For ZnO (zinc blende), a lattice parameter a of 4.537 Å is wanted, within 0.006 Å. The pressure that gives it is found from rigid-ion Morse calculations in LAMMPS 22 Jul 2025. Only the settings 0, 5, 10 and 15 GPa are available for runs.

At 5 GPa, a first value of 4.489 Å is obtained. The present value is too low. The side to search is set by a known relation: pressure usually shortens the lattice parameters. Accordingly 0 GPa is used. It yields 4.535 Å. This lies within the tolerance of the target. The search is finished after two runs.